Using r2SCAN in the unnamed plane-wave code, we search for the pressure at which the change in volume per atom of Zr3HfO8 (P4/mmm) equals −1.158 % to within 0.080 %. The calculations, however, can be carried out only at 1.5, 3, 4.5 and 6 GPa, so any answer has to come from among these settings.

The search opens with a run at 4.5 GPa, which gives −1.662 %.

We are below the target and need a second point to see which way to go. At 6 GPa the calculation gives −2.179 %.

A linear estimate from the last two runs places the target near 3.0 GPa. The nearest setting we can use is 3 GPa, and there the calculation gives −1.123 %.

The result therefore lies close enough to the target of −1.158 %, and we stop after three runs.